Our task concerns YbSi (Cmcm). We look for the biaxial strain in the (100) plane at which its mean nearest-neighbour distance is 2.7602 Å, within 0.0020 Å. The calculations use PBE and run in VASP. Keep in mind that only a few settings are available. They are 0, +1, +2 and +3 %.

At 0 %, the first calculation yields 2.7509 Å. The current value is too low. Here the physics helps, since stretching a crystal usually moves its atoms apart. The next setting is therefore +2 %. It gives 2.7717 Å. A straight line through the two latest points crosses the target at roughly +0.9 %. So we go to +1 %, the nearest setting. This gives 2.7611 Å. This value lies within the tolerance. The search ends after three runs.